### Finding the right biaxial strain in the (111) plane for the volume per atom of Ge (diamond)

We looked for the biaxial strain in the (111) plane that brings the volume per atom of Ge (diamond) to 22.782 Å³, with a tolerance of 0.050 Å³, using LDA in VASP. Our choice was restricted to the settings we could actually run, which were -1.6, -0.8, 0, +0.8 and +1.6 %.

At +0.8 %, the result is 22.898 Å³. So far the value is too high. We know that stretching a crystal usually gives it more volume, so the next step was 0 %, which gave 22.625 Å³. In the end no setting worked. The settings 0 % and +0.8 % are neighbours, and 22.782 Å³ falls between their results, yet both miss the tolerance. The nearest is +0.8 %, giving 22.898 Å³, and a linear interpolation puts the target at roughly +0.46 %.